Here is the question. Which of these 8 crystals of the CsCl type that contain silver has a maximum zone-centre phonon frequency without LO shift of 195.8 cm⁻¹, within 4.0 cm⁻¹? We calculate the maximum zone-centre phonon frequency without LO shift one candidate at a time, with PBEsol in the unnamed plane-wave code. From earlier calculations, we already know the volume per atom of each candidate. Here they are.

| candidate | volume per atom (Å³) |
|---|---|
| LaAg | 26.42 |
| MnAg | 15.76 |
| ScAg | 19.34 |
| CdAg | 18.08 |
| MgAg | 17.72 |
| LiAg | 15.05 |
| AgRu | 14.95 |
| AgMo | 16.02 |

Here is a rule of thumb for crystals of the CsCl type that contain silver. When the volume per atom is larger, the maximum zone-centre phonon frequency without LO shift is mostly lower. Earlier results support this, and we use it to choose.

The search begins with AgMo. Its maximum zone-centre phonon frequency without LO shift is 176.7 cm⁻¹. The value is below the target. Next comes a crystal with a smaller volume per atom: AgRu, at 14.95 Å³. Its result is 228.2 cm⁻¹. Draw a straight line through the last two results. It puts the target at a volume per atom of about 15.62 Å³. Of the crystals left, MnAg comes nearest, at 15.76 Å³. It gives 193.5 cm⁻¹. That result falls inside the tolerance. The search ends here with this crystal, after three runs.